We want to find the biaxial strain in the (100) plane at which Cu2SiSe3 (Cc) has a band gap of 0.58 eV, allowing 0.01 eV either way. Each run is a calculation with r2SCAN in VASP 6.6.1. Runs are available at 0, +1.5, +3 and +4.5 % and at no other settings.

We start at 0 % and get 0.69 eV. The value from the first run, made at the end of the range, is too high. The remaining settings all lie on one side, so +3 % comes next. It yields 0.46 eV. Drawing a straight line through the last two results, we expect the target near +1.4 %. We run at +1.5 %, the closest setting we can use, and get 0.58 eV. This is within the tolerance of the target, so the search ends here after three runs.